HfO2 (P2_1/c): electron affinity controlled by thickness of a film with (001) faces

Calculations with PBE, carried out in CP2K, are used to find the thickness of a film with (001) faces that brings the electron affinity of HfO2 (P2_1/c) to 3.387 eV, within 0.020 eV. Calculations are available only at the following settings: 5.3, 7.9, 10.6 and 13.2 Å.

A first calculation at 10.6 Å returns 3.042 eV.

Since one run cannot show the direction, a second is made at 5.3 Å after this low value. It returns 2.946 eV.

With the previous step in the wrong direction, the run at 13.2 Å follows and returns 3.387 eV.

At 13.2 Å, with 3.387 eV, the target of 3.387 eV is met. The search took three runs.

In the table that follows, each run is given in the order it was carried out.

| thickness (Å) | electron affinity (eV) |
|---|---|
| 10.6 | 3.042 |
| 5.3 | 2.946 |
| 13.2 | 3.387 |